# A search among crystals that contain germanium for a prescribed longitudinal speed of sound

The question addressed is which of 12 crystals that contain germanium reaches a longitudinal speed of sound of 6.59 km/s, within 0.10 km/s. The longitudinal speed of sound is obtained candidate by candidate from SevenNet-l3i5 calculations in SevenNet.

As a basis for the selection, the table lists the previously known mean atomic mass of each candidate.

```
candidate,structure,mean atomic mass (u)
SiGe,wurtzite,50.36
Pd2SiGe,Pmn2_1,78.39
Hf2SiGeO8,I-4,48.81
Ti2Ni2SiGe,Pmn2_1,52.31
Zn2GeSnO6,R3,41.81
SiGe2SnO8,P2,35.00
HgGeH6,Fm-3m,34.91
Mg4Si2GeSnO12,P1,26.84
Ge2SeS,R-3m,64.07
TaGeSnC,P3m1,96.08
Ni2CuGe2,Pmma,65.24
NiPd5Ge3,Amm2,89.85
```

Among crystals that contain germanium, a higher mean atomic mass has in earlier results mostly gone with a lower longitudinal speed of sound, and the selection is guided accordingly.

1. For Pd2SiGe, the first candidate, the longitudinal speed of sound comes out as 4.64 km/s.
2. As the result falls short of the target, the next candidate should have a lower mean atomic mass. Zn2GeSnO6, at 41.81 u, is chosen and yields 6.67 km/s.

This crystal therefore meets the target of 6.59 km/s, and the search concludes after two runs.